## A target volume per atom and where to find it among crystals of space group I-4m2

The task is to find, among 10 crystals of space group I-4m2, one with a volume per atom of 21.73 Å³ (within 0.40 Å³). Candidates are calculated one by one using PET-OMat-S in UPET.

The mean atomic mass of each candidate is known in advance and listed here.

| candidate | mean atomic mass (u) |
|---|---|
| Ga3AsP2 | 57.7 |
| Ga3As2N5 | 42.9 |
| MgCd4S5 | 63.4 |
| Li2MnFeO4 | 23.6 |
| MgCu4O5 | 35.8 |
| ScNbSi2O8 | 26.8 |
| LiLaNb2O7 | 40.3 |
| MgCdNi4O8 | 35.7 |
| ZrHfO4 | 55.6 |
| CaFeCoP2 | 43.4 |

Earlier results for crystals of space group I-4m2 show that those with a higher mean atomic mass mostly have a larger volume per atom. We use this to choose the next candidate.

First up is ZrHfO4, with a volume per atom of 14.36 Å³.

The last result sits below the target. Next comes MgCd4S5, with its higher mean atomic mass of 63.4 u, and it gives 25.51 Å³.

By a linear estimate, the target needs a mean atomic mass of about 60.8 u. Among the remaining crystals, Ga3AsP2 is closest at 57.7 u. Its result is 21.80 Å³.

This is the crystal we were looking for, so the search stops here.